For W (bcc) we set out to find the pressure at which its volume per atom reaches 15.342 Å³, within 0.020 Å³, by calculation with PBEsol in GPAW 26.7.0. Our runs are restricted to 0, 2.5, 5 and 7.5 GPa, which means any answer must come from among these points.

Our starting point was 0 GPa, where the calculation gave 15.679 Å³. Since pressure lowers the volume per atom, and the value found so far was too high, the search shifted to 2.5 GPa, where the result was 15.561 Å³. Following a straight line through the previous two results, we expected to meet the target at about 7.1 GPa. The closest available setting, 7.5 GPa, gave 15.338 Å³. The result matches the target of 15.342 Å³ within the tolerance, and with three runs made the search was finished.